Finding the biaxial strain in the (0001) plane that gives Y2GaInO6 (P-6m2) the wanted density

Here the target is a density of 5.491 g/cm³ for Y2GaInO6 (P-6m2), within 0.010 g/cm³, and the quantity we vary is the biaxial strain in the (0001) plane. Calculations are done with MACE-MPA-0 in MACE. Keep in mind that calculations are available only at -2, -1, 0, +1 and +2 %, so the answer has to be one of these settings.

The calculation at 0 % comes out at 5.542 g/cm³. So far the result is too high. Recall that stretching a crystal usually lowers its density. Following that, we try +2 % next and obtain 5.450 g/cm³. A straight line through the last two runs reaches the target at about +1.1 %. The nearest available setting is +1 %, which gives 5.495 g/cm³. That is close enough to the target of 5.491 g/cm³, and the search ends after three runs.

All runs discussed so far are collected below in the order in which they were made.

\begin{tabular}{lr}
\hline
strain (\%) & density (g/cm³) \\
\hline
0 & 5.542 \\
2 & 5.450 \\
1 & 5.495 \\
\hline
\end{tabular}